This section searches 9 crystals of space group P4/mmm that contain palladium for one with a formation energy of -0.483 eV/atom to within 0.020 eV/atom, calculating the formation energy of each candidate in turn with PBE in VASP. Earlier calculations give the following values of the volume per atom for the candidates.

```
candidate,volume per atom (Å³)
FePd,13.832
Lu2Ga8Pd,18.626
Mn2PdRh,14.658
ZnPd,14.469
Ta6PdPt,17.391
PdPtSi2,14.514
Cu6PdRhN2,11.649
V6PdPt,13.908
Nb6PdPt,17.308
```

Among crystals of space group P4/mmm that contain palladium, a larger volume per atom mostly goes with a lower formation energy, according to earlier results. The choice of the next candidate follows this trend.

1. PdPtSi2 is taken first. Result: -0.246 eV/atom.
2. Since the result exceeds the target, the search turns to Nb6PdPt, whose volume per atom is larger, at 17.308 Å³. Its result is -0.214 eV/atom.
3. With Nb6PdPt the result moved away from the target. The dependence on volume per atom is only approximate, and further candidates are tried. Since the result exceeds the target, the search turns to Lu2Ga8Pd, whose volume per atom is larger, at 18.626 Å³. Its result is -0.473 eV/atom.

This is within the tolerance of the target, so this crystal is the one sought.